**Required biaxial strain in the (001) plane for a target strain normal to the plane in SrLi3AlTe4 (P-43m)**

This memo tracks a search on SrLi3AlTe4 (P-43m). The biaxial strain in the (001) plane is varied until the strain normal to the plane is 1.36 % within 0.20 %. All runs use PBE in GPAW 26.7.0. The calculations cover -2, -1, +1 and +2 %. No other settings are available.

The first run is at +1 %. It gives −0.97 %. The last result was too low. The next step follows because a crystal that is stretched in a plane usually gets thinner across it. It is −2 %, which gives 1.96 %. A straight line through the last two runs reaches the target at about −1.4 %. The nearest available setting is −1 %. It gives 0.98 %. The search ends without a match. −2 % and −1 % are neighbours, and their results bracket 1.36 %. Both miss the tolerance. The closest is −1 % at 0.98 %. Linear interpolation puts the target near −1.4 %.